We ask at which biaxial strain in the (001) plane the volume per atom of ZrHfNbN3 (Imm2) reaches 11.337 Å³, within 0.020 Å³, and answer with PET-OMAD-S calculations in UPET. Here the calculation accepts only a few settings, namely -0.8, 0, +0.8 and +1.6 %.

A first calculation at 0 % gives 11.229 Å³. The last value is too low, and stretching a crystal usually gives it more volume. So we step to +1.6 %, where the calculation returns 11.444 Å³. We fit a straight line to the last two runs and read off about +0.80 %. The run at +0.8 %, nearest to that, gives 11.339 Å³. The result matches 11.337 Å³ within the tolerance, which ends the search.

For reference, the table sets out all the runs so far, from first to last.

| strain (%) | volume per atom (Å³) |
|---|---|
| 0 | 11.229 |
| 1.6 | 11.444 |
| 0.8 | 11.339 |